Target ionisation energy for AlSb (zinc blende): search over thickness of a film with (110) faces

For AlSb (zinc blende), the thickness of a film with (110) faces is varied until the ionisation energy comes to 5.07 eV within 0.01 eV. Runs use VASP 6.6.1 with SCAN. The structures were relaxed beforehand with PBEsol. The available settings are 4.4, 8.7, 13.1 and 17.4 Å. Runs at other settings are not possible.

At 13.1 Å, the first calculation gives 5.04 eV. The value is too low. With only one run the direction is unknown, so the next run probes 17.4 Å and gives 5.03 eV. Since the last step led away from the target, the search turns to 8.7 Å, which gives 5.07 eV. With this result inside the tolerance, the search for 5.07 eV is complete.